### The lattice parameter c of CdSe (wurtzite) as a function of pressure, with a search for a target value

Using PBEsol in VASP, I searched for the pressure that gives CdSe (wurtzite) a lattice parameter c of 6.788 Å, within 0.010 Å. Only the settings 0, 2, 4, 6 and 8 GPa can be calculated here.

Starting at 2 GPa, I get 6.952 Å. Because pressure usually shortens the lattice parameters and the current value is too high, the next setting to try is 4 GPa. It gives 6.887 Å. I move further in the same direction to 6 GPa, since the last step was not enough. This gives 6.832 Å. A straight line through the last two runs reaches the target at about 7.6 GPa. The nearest available setting is 8 GPa, which gives 6.786 Å. This result is within the tolerance, which ends the search after four runs.